Searching among crystals that contain chlorine for a target band gap

Goal: find which of 8 crystals that contain chlorine has a band gap of 1.40 eV, within 0.05 eV. We calculate the band gap one candidate at a time with PBE+U in VASP.

Known mean atomic mass values for the candidates:

```
candidate	structure	mean atomic mass (u)
LuBi2ClO4	P4/mmm	86.55
NaLi2Cu3Cl6	P31m	36.68
CuCl	zinc blende	49.50
LaBi2ClO4	P4/mmm	82.04
LiCuCl2	P3m1	35.35
YBi2ClO4	P4/mmm	75.79
NaCuCl2	P3m1	39.36
Na2LiCu3Cl6	P31m	38.02
```

In earlier results for crystals that contain chlorine, those with a higher mean atomic mass mostly showed a smaller band gap. So we lean on the mean atomic mass when choosing.

1. We started with Na2LiCu3Cl6. Its band gap comes out at 2.30 eV.
2. Too high, so we chose YBi2ClO4, with a higher mean atomic mass of 75.79 u. It gives 1.43 eV.

This one fits 1.40 eV within the tolerance, so the search ends here after two runs.